### AlGaInSb3 (Imm2): solving for the biaxial strain in the (100) plane that yields a given volume per atom

We want to find the biaxial strain in the (100) plane at which AlGaInSb3 (Imm2) has a volume per atom of 32.655 Å³, give or take 0.070 Å³. The runs use PET-OMat-S in UPET 0.3.1. The settings available for a run are -1, 0, +1 and +2 %, and nothing in between.

We start at -1 % and get 31.743 Å³. The current result is too low. It is known that stretching a crystal usually gives it more volume, so the search continues with +1 %. This gives 32.610 Å³. This is within the tolerance of the target, so the search stops here.